## Tuning the band gap of Li2TaNbO6 (R-3) by biaxial strain in the (0001) plane

For Li2TaNbO6 (R-3), the biaxial strain in the (0001) plane is sought at which the band gap equals 2.774 eV to within 0.006 eV. The calculations employ PBE and were run in VASP 6.6.1. Only the settings -1, 0, +1 and +2 % are open to calculation in the present work.

The initial run was made at +2 % and produced 2.725 eV. The starting setting was the most extreme one available. Its value fell short of the target. Settings on the far side do not exist, so the search moved the other way. With 0 %, the value is 2.793 eV.

A linear estimate from the last two results places the target at about +0.6 %. The run was made at +1 %, the closest setting available, and yielded 2.762 eV. Between the neighbouring settings 0 % and +1 % the result passes the target of 2.774 eV, yet neither setting lies within the tolerance. The nearest result is that of +1 %, namely 2.762 eV. Interpolating linearly, the target would be reached at roughly +0.6 %.